The search looked for a transverse speed of sound of 2.82 km/s, within 0.07 km/s, among 8 crystals of four elements. Each candidate was calculated in turn in MACE at the MACE-MPA-0 level.

Earlier calculations had given the volume per atom for each candidate, listed in the table below.

```
candidate         volume per atom (Å³)
NbCr2WN2 (P4mm)                  11.05
TiNb2CN2 (I4mm)                  10.65
NiPd2PtGe4 (Pm)                  15.87
Ti2TaNbCo8 (R3m)                 12.61
CdSiTeC (P3m1)                   22.34
HfTi2NbO8 (Cmm2)                 11.73
Ta2WSi4Ge2 (C2)                  14.56
Al6As3P2N (P31m)                 19.67
```

Among crystals of four elements, a larger volume per atom had mostly gone with a lower transverse speed of sound in earlier results. The choice was guided by this.

First, CdSiTeC was taken, giving a transverse speed of sound of 1.54 km/s. A candidate with a smaller volume per atom was needed because the result was too low. NiPd2PtGe4, with 15.87 Å³, gave 2.12 km/s. Since the value fell short of the target, the next candidate was Ti2TaNbCo8, with a smaller volume per atom of 12.61 Å³. Its result was 2.80 km/s. This was the crystal sought, and the search ended after three runs.